For LaMnSi2 (Cmcm), which biaxial strain in the (100) plane gives a maximum atomic spin moment of 2.17 μB within 0.01 μB? Calculations with SCAN in VASP answer this. Geometry relaxation was done with a different method, PBEsol, before these calculations. The run grid is fixed at -3, -2, -1 and 0 %. Points between these settings cannot be run.

At 0 %, the first calculation gives 2.23 μB. Too high on the first run, which used an end setting. The remaining settings all lie on one side. Next: −1 %. Result: 2.21 μB. By a straight line through the last two results, the target lies at about −3.0 %. Closest setting: −3 %. It gives 2.15 μB. The last two points, joined by a straight line, hit the target near −2.3 %. Next run: −2 %. Result: 2.17 μB. This falls within the tolerance, and the search is done.